We want to find, among 11 crystals that contain niobium, a crystal with a density of states near the Fermi level of 1.22 states/eV per atom, allowing 0.04 states/eV per atom either way. The density of states near the Fermi level is calculated for one candidate after another with PBE in CP2K. The geometry of each crystal comes from an earlier relaxation with PBEsol, a separate method.

For every candidate, the mean atomic mass is already known. The table lists it.

| candidate | mean atomic mass (u) |
|---|---|
| NbSi2 (I4/mmm) | 50 |
| Nb3Pt (Pm-3n) | 118 |
| ZrTiNbN3 (P3m1) | 46 |
| NbMo5 (Cmmm) | 95 |
| NbMn (Cmmm) | 74 |
| NbW2Si6 (Fmmm) | 70 |
| Zr2HfNb2C2N3 (Imm2) | 61 |
| NbMnPb (P-62m) | 118 |
| NbCo4W (F-43m) | 85 |
| YNbFe4 (F-43m) | 68 |
| NbS2 (rutile) | 52 |

When we look at earlier results for crystals that contain niobium, a higher mean atomic mass tends to go with a higher density of states near the Fermi level. That gives us a sensible way to choose.

1. Starting with Zr2HfNb2C2N3, we get a density of states near the Fermi level of 0.31 states/eV per atom.
2. Since the value falls short, we look for a higher mean atomic mass. Nb3Pt has 118 u, and its result is 1.22 states/eV per atom.

This lies within the tolerance, so the search ends with this crystal.